Problem: find the biaxial strain in the (001) plane for which the calculated in-plane stress of InNi2Sn (Heusler) lies within 0.200 GPa of −2.206 GPa. Method: PBE, in Quantum ESPRESSO 7.5. Only the following settings are available for runs: -2, -1, +1 and +2 %.

At +2 %, the starting point, the result is 2.208 GPa.
The value so far is too high. Since more stretching needs more tensile stress, the next setting should be +1 %. The run at +1 % gives 1.103 GPa.
A straight line through the last two runs reaches the target at about −2.0 %. The nearest available setting is −2 %, which gives −2.130 GPa.
That is within the tolerance, and the search is complete.